The goal is a lattice parameter b of 3.9746 Å for Al3Ga5As8 (Cm), within 0.0070 Å. We look for the pressure that gives it. The runs use GFN1-xTB in tblite. There are runs at 0, 2, 4 and 8 GPa. Those are the only settings we can use.

Start with 8 GPa. The value comes out at 3.8839 Å.

The value came out too low. What we know is that pressure usually shortens the lattice parameters. So 4 GPa is the sensible next step. It gives 3.9418 Å.

Use the last two points for a linear estimate. That gives about 1.7 GPa. The available setting nearest to it is 2 GPa, with 3.9778 Å.

This is close enough to 3.9746 Å. We are done, after three runs.